We look for the biaxial strain in the (0001) plane that brings the density of MoSe2 (P6_3/mmc) to 7.07 g/cm³, within 0.02 g/cm³, using LDA calculations in the unnamed plane-wave code. We can compute the crystal only at -1.5, -0.75, 0, +0.75 and +1.5 %.

We start at 0 % and obtain 7.24 g/cm³. So far the result is too high, and physics points the way: stretching a crystal usually lowers its density. The search therefore tries +0.75 % and obtains 7.16 g/cm³. A straight line through the last two runs reaches the target at about +1.59 %. The nearest available setting is +1.5 %, and it gives 7.08 g/cm³. That is within the tolerance, so the search stops here.

Here are all the runs, in the order they were made.

```
strain (%)  density (g/cm³)
0                      7.24
0.75                   7.16
1.5                    7.08
```